# ReW2MoS8 (Pmm2): search over biaxial strain in the (010) plane for a target volume per atom

Goal: a volume per atom of 17.077 Å³ for ReW2MoS8 (Pmm2), within 0.030 Å³, by tuning the biaxial strain in the (010) plane. Calculations: PBE+D3(BJ) in VASP 6.6.1. I can only run the calculations at -0.75, 0, +0.75 and +1.5 %.

Starting at 0 %, I get 17.247 Å³. Result is too high. From physics, stretching a crystal usually gives it more volume. Next I ran -0.75 %, and it gave 17.058 Å³. This is within tolerance, so the search ends after two runs.